At which biaxial strain in the (001) plane does the mean nearest-neighbour distance of Zn4SiGeSn2N8 (P1) reach 1.899 Å, within 0.001 Å? We answer this with SevenNet-0 calculations in SevenNet. The available settings are -3, -2, -1 and 0 %. No other settings can be run.

The first run, at 0 %, gives 1.916 Å. So far the result is too high. We know that stretching a crystal usually moves its atoms apart. This points to −2 %, which gives 1.904 Å. A straight line through the last two points gives about −2.8 %. The nearest available setting is −3 %. It yields 1.899 Å. This is within the tolerance, so the search ends.

Below is the full list of runs, in the order they were made.

| strain (%) | mean nearest-neighbour distance (Å) |
|---|---|
| 0 | 1.916 |
| −2 | 1.904 |
| −3 | 1.899 |